TaMo (Cmmm): mean nearest-neighbour distance against biaxial strain in the (100) plane

Aim: find the biaxial strain in the (100) plane at which TaMo (Cmmm) has a mean nearest-neighbour distance of 2.7671 Å, within 0.0020 Å. Method: PBE, run in GPAW. No setting other than 0, +0.75, +1.5 and +2.25 % can be run.

A first run is made at 0 %. It gives 2.7639 Å. +1.5 % is tried next because the value so far is too low and stretching a crystal usually moves its atoms apart. The result is 2.7794 Å.

The target lies between the results at 0 % and +1.5 %, so the next run is at +0.75 %. It gives 2.7715 Å. Closest result: 0 %, at 2.7639 Å. It is still outside the tolerance. The target of 2.7671 Å falls between the results for the neighbouring settings 0 % and +0.75 %, and a straight line between them reaches it at about +0.32 %. No setting fits.